We seek the pressure at which Ca2AuN (Heusler) has a lattice parameter a of 6.58 Å, within 0.01 Å. The calculations use r2SCAN in GPAW. We can run the calculation at 0, 2.5, 5, 7.5 and 10 GPa, and at no other setting.

The search begins at 0 GPa. This gives 6.72 Å. The value so far is too high. We know that pressure usually shortens the lattice parameters. The next setting is therefore 5 GPa. It gives 6.58 Å. The target of 6.58 Å is met within the tolerance. The search stops here.